Which of 13 sheets that contain zinc has an ionisation energy of 6.74 eV, within 0.10 eV? The ionisation energy is calculated for one candidate at a time. The calculations use PBEsol in VASP.

The table below shows the mean nearest-neighbour distance for each candidate. These values come from earlier calculations.

| candidate | mean nearest-neighbour distance (Å) |
|---|---|
| ZnMoTeO6 | 1.857 |
| ZnHgBr4 | 2.645 |
| ZnHgI4 | 2.850 |
| ZnPbCl6 | 2.462 |
| ZnSiCl6 | 2.247 |
| Zn3CoBr8 | 2.570 |
| ZnHgCl4 | 2.492 |
| ZnSnI2Br4 | 2.660 |
| ZnCdF4 | 2.084 |
| ZnBiSbTe4 | 2.936 |
| ZnSnI6 | 2.818 |
| ZnCdCl4 | 2.487 |
| Sc2ZnSe4 | 2.531 |

Earlier results for sheets that contain zinc show a trend. Those with a larger mean nearest-neighbour distance mostly have a lower ionisation energy. This guides the choice. The first candidate is ZnSnI6. Its ionisation energy comes out at 6.13 eV. Too low. The next candidate needs a smaller mean nearest-neighbour distance. That is ZnSnI2Br4, at 2.660 Å. Its result is 6.61 eV. A straight line through the last two results puts the target at a mean nearest-neighbour distance of about 2.617 Å. Among the crystals left, ZnHgBr4 comes nearest, at 2.645 Å. It gives 6.73 eV. That is close enough to 6.74 eV. So this crystal is the answer. It took three runs.